The biaxial strain in the (001) plane at which SiSn (Pmma) attains a chosen in-plane stress

Using UPET 0.3.1 with PET-MAD-S 1.6, we looked for the biaxial strain in the (001) plane at which SiSn (Pmma) attains an in-plane stress of 0.7 GPa, accepting results within 0.1 GPa. Runs are available at -1.5, -0.75, +0.75 and +1.5 % and at no other settings.

The first run, at +1.5 %, gives 1.4 GPa. The value so far is too high. Since more stretching needs more tensile stress, the next run moved to -0.75 %, which gave -0.7 GPa. Following a straight line through the two most recent runs, we expect the target around +0.75 %. At +0.75 %, the nearest available setting, we obtain 0.7 GPa. This is within the tolerance of the target value, so the search ends here after three runs.